# A crystal of the required density among crystals of space group R3m

The exercise asked which of 10 crystals of space group R3m had a density of 3.98 g/cm³, within 0.20 g/cm³. The density was calculated with AM05 in SIESTA, one candidate at a time.

The table below listed the candidates with their mean atomic mass, which was known before the search began.

| candidate | mean atomic mass (u) |
|---|---|
| Mg2Zn3Se5 | 64 |
| Ga2AsP | 61 |
| AuSbAsBr | 118 |
| SrCu4TeC | 69 |
| SrAu4TeC | 145 |
| Ga2O3 | 37 |
| SiGe | 50 |
| InBN2 | 38 |
| SrAg4TeC | 94 |
| Al2Ga3As2P3 | 51 |

For crystals of space group R3m, earlier results indicated that a higher mean atomic mass mostly went with a higher density. We used this to choose among the candidates.

For the first candidate, Ga2AsP, the calculation gave 4.67 g/cm³. Being too high, the result led to the choice of Al2Ga3As2P3, a crystal with a lower mean atomic mass of 51 u, which yielded 3.89 g/cm³. The result was within the tolerance of the target, which identified this crystal as the one sought.